The question here is which pressure brings the Fermi velocity of MgB2 (P6/mmm) to 8.410 ×10⁵ m/s within 0.009 ×10⁵ m/s. It is answered with PW91 calculations in FLEUR. All structures used here had first been relaxed with PBE. The choice is limited to 0, 3, 6 and 9 GPa, because runs were possible only at these settings.

A first run at 0 GPa results in 8.286 ×10⁵ m/s.

With the first run at the limit of the range and its value too low, only the settings on the far side were left to try. 3 GPa came next and gave 8.344 ×10⁵ m/s.

A linear estimate from the last two runs puts the target at about 6.4 GPa, so the next run is at 6 GPa, the nearest setting available. It gives 8.405 ×10⁵ m/s.

This meets the target within the tolerance, which ended the search.

The table below lists all runs described above, in the order in which they were made.

```
pressure (GPa)  mean Fermi velocity (×10⁵ m/s)
0                                        8.286
3                                        8.344
6                                        8.405
```